Calculations with PBEsol, run in VASP, can tell us at which share of Rh replaced by Ag the density of Rh (fcc) comes to 11.2 g/cm³, within a tolerance of 0.1 g/cm³. The calculations can only be carried out at a fixed set of settings, namely 0, 25, 50, 75 and 100 %.

Starting at 50 %, the calculation returns 11.6 g/cm³. The value is above the target, but from one run we cannot yet tell which way the setting should change. A second run at 75 % gives 11.2 g/cm³. This is close enough to the target of 11.2 g/cm³, so the search stops after two runs.